**Picking one crystal from crystals of space group P6_3mc by its maximum zone-centre phonon frequency without LO shift**

Target: a maximum zone-centre phonon frequency without LO shift of 172.93 cm⁻¹, within 20.00 cm⁻¹, among 9 crystals of space group P6_3mc. Calculations run one candidate at a time, with MACE-MPA-0 in MACE. The candidates, with mean nearest-neighbour distance as known from earlier calculations:

```
candidate  mean nearest-neighbour distance (Å)
La7Co3                                    2.82
MgCu6O4                                   2.00
HfSiC2                                    1.99
HgZnTe2                                   2.74
CaMnS3                                    2.44
MgAg6O4                                   2.19
Zn2HgS3                                   2.39
SrSnS3                                    2.66
TaSiC2                                    1.94
```

The choice follows earlier results for crystals of space group P6_3mc: those with a larger mean nearest-neighbour distance mostly have a lower maximum zone-centre phonon frequency without LO shift.

1. Starting with CaMnS3: 348.60 cm⁻¹.
2. That is too high, so the next candidate should have a larger mean nearest-neighbour distance: HgZnTe2, with 2.74 Å, which gives 169.19 cm⁻¹.

Close enough to 172.93 cm⁻¹, so this crystal is the one looked for.